**The volume per atom of B8SbAsP6 (Amm2) as a function of strain along [001] under uniaxial stress**

The question here: at what strain along [001] under uniaxial stress does the volume per atom of B8SbAsP6 (Amm2) reach 12.459 Å³, within 0.010 Å³? We answer it with GFN1-xTB calculations in tblite. In this set of calculations, runs are possible at -3.6, -2.4, -1.2 and 0 % and nowhere in between.

We start at 0 % and get 12.615 Å³. We are too high at the moment. Recall that stretching a crystal usually gives it more volume. Following that, we try -1.2 % next, which gives 12.537 Å³. A straight line through the last two runs reaches the target at about -2.4 %. The nearest available setting is -2.4 %, and it gives 12.462 Å³. This is within the tolerance, and no further runs are needed.